On the pressure required for a given change in volume per atom of ScNiSb (half-Heusler)

This section seeks the pressure that brings the change in volume per atom of ScNiSb (half-Heusler) to -5.266 % within 0.200 %, using a series of PBEsol calculations in SIESTA. The set of settings at which calculations were possible is limited to 2.5, 5, 7.5 and 10 GPa.

A first run is made at 10 GPa, giving -6.722 %.

A value that is too low at an extreme setting leaves only one direction open. Accordingly, 5 GPa was examined next, and it gave -3.627 %.

A straight line through the preceding two runs meets the target at approximately 7.6 GPa. Since 7.5 GPa is the nearest setting available, the calculation is made there, giving -5.321 %.

The result is therefore within the tolerance, and the search concludes.